## Selecting from crystals of space group R3m a crystal with a chosen transverse speed of sound

Among 14 crystals of space group R3m, we look for one whose transverse speed of sound is 2.24 km/s, to within 0.10 km/s. Each candidate is calculated in turn with PET-MAD-S 1.6, using UPET 0.3.1.

Earlier calculations give the mean nearest-neighbour distance of every candidate. These values are collected in the following table.

| candidate | mean nearest-neighbour distance (Å) |
|---|---|
| Cs3RbLi2In2I12 | 3.16 |
| TiNb3WC5 | 2.20 |
| Al4Cd2Se7S | 2.54 |
| Ge4Pb7C3 | 2.50 |
| LuCuPF | 2.27 |
| Y2ClF | 2.57 |
| Si9C | 2.21 |
| Sc2AlGaN4 | 2.14 |
| Al3GaInSb5 | 2.68 |
| Ga3In2N5 | 1.99 |
| Ge9C | 2.31 |
| TiWGeC | 2.27 |
| CaSnNCl | 2.48 |
| Al5Sb3As2 | 2.55 |

For crystals of space group R3m, previous results indicate that the mean nearest-neighbour distance and the transverse speed of sound tend to move in opposite directions, those with a larger mean nearest-neighbour distance mostly having a lower transverse speed of sound. We use this to pick candidates.

1. First we calculate TiNb3WC5, which gives 4.15 km/s.
2. The result lies above the target. We therefore turn to a crystal with a larger mean nearest-neighbour distance, namely Al3GaInSb5 (2.68 Å), and obtain 2.29 km/s.

Its result lies within the tolerance of the target, so this is the crystal sought, found after two runs.